**Search over biaxial strain in the (001) plane for a target maximum zone-centre phonon frequency without LO shift in SiGe (zinc blende)**

At what biaxial strain in the (001) plane does the maximum zone-centre phonon frequency without LO shift of SiGe (zinc blende) come to 403 cm⁻¹, within 1 cm⁻¹? To answer this, we ran calculations with PBE in CP2K at a sequence of settings. The set of settings we were able to run comprises -2.25, -1.5, -0.75 and 0 % and nothing else.

The search opened with a run at 0 %, which gave 399 cm⁻¹. After the first run, made at an extreme of the range, came out too low, the direction of the search was fixed, and the following run at -1.5 % produced 408 cm⁻¹. Drawing a straight line through the two most recent results puts the target near -0.67 %. We therefore chose -0.75 %, which is as close as the settings allow, and found 403 cm⁻¹. This lies within the tolerance, so the search ended here after three runs.